Selection by band gap among crystals of space group P4/nmm

Which of 8 crystals of space group P4/nmm has a band gap of 1.98 eV, within 0.06 eV? To answer this, the band gap is computed for each candidate in turn, with r2SCAN+D3(BJ) in GPAW. The crystal structures were relaxed beforehand with PBE+D3(BJ), a different method from the one used for these values. The candidates and their known mean atomic mass are listed below.

```
candidate  mean atomic mass (u)
LiInO2                    38.44
Bi2S2O                    99.62
BiClO                     86.81
BiBrO                    101.63
Bi2Te2O                  137.83
CuI                       95.22
BiIO                     117.29
Bi2Se2O                  118.38
```

In selecting candidates, use was made of the observation that crystals of space group P4/nmm with a higher mean atomic mass mostly have a smaller band gap, according to earlier results.

For the first candidate, BiClO, the band gap comes out as 3.02 eV. This result is too high, so a crystal with a higher mean atomic mass is taken next: Bi2Se2O, with 118.38 u. It gives 0.96 eV. From the last two results, a linear estimate gives a mean atomic mass of roughly 102.75 u. The nearest remaining candidate, BiBrO, has 101.63 u and gives 2.52 eV. The result lies above the target, so BiIO, whose mean atomic mass is higher at 117.29 u, is calculated next. It yields 1.97 eV. This crystal is therefore the one sought.